This section identifies which of 13 crystals of two elements reaches a volume per atom of 32.40 Å³ to within 0.90 Å³. Each candidate is calculated in turn with BLYP+D4 in GPAW 26.7.0.

The mean atomic mass of each candidate is already known and is listed below.

```
candidate    structure  mean atomic mass (u)
PbTe         CsCl type                 167.4
MoS2             P-3m1                  53.4
SnS2         CdI2 type                  60.9
MnS          rock salt                  43.5
SbAs               R3m                  98.3
HfO2          fluorite                  70.2
GaN          rock salt                  41.9
AgBr         rock salt                  93.9
BaS          rock salt                  84.7
HfTe2        CdI2 type                 144.6
SnSe2        CdI2 type                  92.2
InP        zinc blende                  72.9
InTe         rock salt                 121.2
```

Among crystals of two elements, a higher mean atomic mass mostly goes with a larger volume per atom, according to earlier results. The search uses this trend. The calculation begins with MnS and yields 15.32 Å³. Since the result falls short of the target, the next candidate has a higher mean atomic mass. This is InTe (121.2 u), which gives 30.56 Å³. A straight line through the last two results puts the target at a mean atomic mass of about 130.6 u. Of the remaining candidates, HfTe2 comes nearest (144.6 u), and it gives 30.46 Å³. The value for HfTe2 lies further from the target than expected from the mean atomic mass. This shows that the mean atomic mass is not all that counts. The search proceeds. To raise the result, we select PbTe, with a higher mean atomic mass of 167.4 u. Its value is 32.67 Å³. With a result matching 32.40 Å³, this crystal is the one sought, identified after four runs.